The goal is a crystal with a transverse speed of sound of 3.015 km/s, within 0.070 km/s, from among 11 crystals of space group P-43m. Each candidate is computed separately using LDA in SIESTA. Known values of mean atomic mass for the candidates are listed below.

```
candidate    mean atomic mass (u)
Na7LiS4                      24.7
Cu4Br3Cl                     66.2
Si5Sn3                       62.1
ZnCd3Se4                     89.8
Ge3As4                       73.9
Zr4CoIr3Sb4                 124.0
Hf4CoIr3Sb4                 153.0
Si3As4                       54.8
ZnCd3Te4                    114.1
Si3C5                        18.0
ZnCd3S4                      66.4
```

The choice is guided by earlier results for crystals of space group P-43m. In these, a higher mean atomic mass mostly accompanies a lower transverse speed of sound.

The search starts with ZnCd3S4, which gives 2.085 km/s. The result falls short of the target. The next candidate should have a lower mean atomic mass, and Si3As4, at 54.8 u, is chosen. It yields 3.061 km/s. This crystal fulfils the condition. The search ends after two runs.